Which of these 11 point defects in crystals that contain nitrogen comes to a defect formation energy of 4.588 eV within 0.300 eV? Candidates are taken one at a time, with PBEsol calculations in the unnamed code.

The outward shift of the neighbours of each candidate is known from earlier calculations:

```
candidate  crystal structure                                              defect  mean outward shift of neighbours (Å)
HC2N3                 Cmc2_1                         H vacancy, cell of 47 atoms                                 0.067
Sc5InN6                 P2/m          Sc vacancy (site 2 of 3), cell of 23 atoms                                 0.135
AlGa2N3                 Imm2                        Ga vacancy, cell of 29 atoms                                 0.185
AlGaPN                   R3m                         P vacancy, cell of 27 atoms                                −0.206
Si2GeN4               P2_1/m                 Si-on-Ge antisite, cell of 42 atoms                                −0.081
TiW2CN2                P-6m2                   N-on-C antisite, cell of 24 atoms                                 0.004
Ti2VCN2                 P3m1  N vacancy (next to 3 Ti and 3 V), cell of 23 atoms                                 0.059
Al3InN4                 P3m1                        In vacancy, cell of 31 atoms                                 0.064
Ti5Ge3N             P6_3/mcm          Ti vacancy (8-fold site), cell of 35 atoms                                −0.080
Sc8ZrN6                  R-3          Sc vacancy (6-fold site), cell of 29 atoms                                 0.155
Li2SnN2                P-3m1                        Li vacancy, cell of 44 atoms                                −0.084
```

Previous results suggest that, for point defects in crystals that contain nitrogen, the defect formation energy is mostly higher where the outward shift of the neighbours is larger. Candidates are picked with this in mind.

The calculation for the Si-on-Ge antisite in Si2GeN4, the first candidate, gives −2.478 eV. Below target, hence a candidate with a larger outward shift of the neighbours: the Sc vacancy in Sc8ZrN6, with 0.155 Å, giving 4.708 eV. That matches the target of 4.588 eV. Search closed after two runs.